### Finding a crystal with a set ionisation energy among films that contain zinc

The search covers 16 films that contain zinc, looking for an ionisation energy of 4.843 eV within 0.100 eV. I calculated the ionisation energy for one candidate at a time, with r2SCAN in VASP 6.6.1. Previous calculations provide the band gap of all candidates, as follows:

<table>
<tr><th>candidate</th><th>crystal structure</th><th>film</th><th>band gap (eV)</th></tr>
<tr><td>ZnCdTeSe(11-20)</td><td>R3m</td><td>6.4 Å</td><td>1.95</td></tr>
<tr><td>ZnSiN2(11-20)</td><td>P3m1</td><td>7.6 Å</td><td>1.41</td></tr>
<tr><td>ZnHgS2(10-10)</td><td>P6_3mc</td><td>10.2 Å</td><td>1.05</td></tr>
<tr><td>MgZn2N2(11-20)</td><td>P-3m1</td><td>8.3 Å</td><td>0.39</td></tr>
<tr><td>Sr4MgZnN4(100)</td><td>Cmmm</td><td>5.4 Å</td><td>0.51</td></tr>
<tr><td>Zn3SeS2(010)</td><td>Imm2</td><td>17.3 Å</td><td>2.46</td></tr>
<tr><td>LuZnCuAs2(11-20)</td><td>P3m1</td><td>4.0 Å</td><td>1.41</td></tr>
<tr><td>Zn2SnO4(010)</td><td>Pbam</td><td>14.6 Å</td><td>1.94</td></tr>
<tr><td>MgZnTe2(11-20)</td><td>P3m1</td><td>4.4 Å</td><td>3.36</td></tr>
<tr><td>MgZn2O3(010)</td><td>Imm2</td><td>9.7 Å</td><td>2.24</td></tr>
<tr><td>MgZnO2(010)</td><td>C2/m</td><td>7.5 Å</td><td>1.33</td></tr>
<tr><td>ZnSiAsP(010)</td><td>Cc</td><td>7.7 Å</td><td>0.94</td></tr>
<tr><td>LaZnSbO(100)</td><td>P4/nmm</td><td>8.4 Å</td><td>0.76</td></tr>
<tr><td>ZnHgSe2(11-20)</td><td>R3m</td><td>6.2 Å</td><td>1.50</td></tr>
<tr><td>Zn2Cd2HgS5(11-20)</td><td>R3m</td><td>6.0 Å</td><td>2.25</td></tr>
<tr><td>Zn5HgTe6(010)</td><td>Cm</td><td>19.5 Å</td><td>1.55</td></tr>
</table>

Earlier results for films that contain zinc show that those with a larger band gap mostly have a higher ionisation energy. That gives a sensible way to choose which candidate to try.

The first candidate is Zn5HgTe6(010), and its ionisation energy comes out at 5.285 eV.

Too high, so the next choice is a crystal whose band gap is smaller. That is MgZnO2(010), at 1.33 eV, and it comes out at 4.911 eV.

This crystal is the answer, since its result is within the tolerance of the target.